Biaxial strain in the (111) plane needed for a chosen minimum optical phonon frequency in AlAs (zinc blende)

We look for the biaxial strain in the (111) plane at which AlAs (zinc blende) has a minimum optical phonon frequency of 353.3 cm⁻¹. A deviation of up to 1.0 cm⁻¹ is accepted. Each run is a PBEsol+D4 calculation with the unnamed plane-wave code. Only the settings -2, -1, +1 and +2 % are available for runs.

The first run, at +2 %, gives 345.5 cm⁻¹. Run one sat at the edge of the available settings. The value it gave was too low. So the search can only move one way from here. Next up is +1 %, which gives 353.1 cm⁻¹. That is close enough to 353.3 cm⁻¹. We stop after two runs.